At which biaxial strain in the (100) plane does the in-plane stress of LaPd2Sb2 (P4/nmm) come to −1.3 GPa, within 0.1 GPa? This is determined here by calculations with r2SCAN, carried out in VASP 6.6.1. Only the settings -1, -0.5, +0.5 and +1 % were available for the runs.

At +0.5 %, the first calculation gives a value of 0.5 GPa. At this point the result is too high. It is known that more stretching needs more tensile stress. This points the search toward −1 %, where the value is −1.3 GPa. The result lies within the tolerance, and the search is complete after two runs.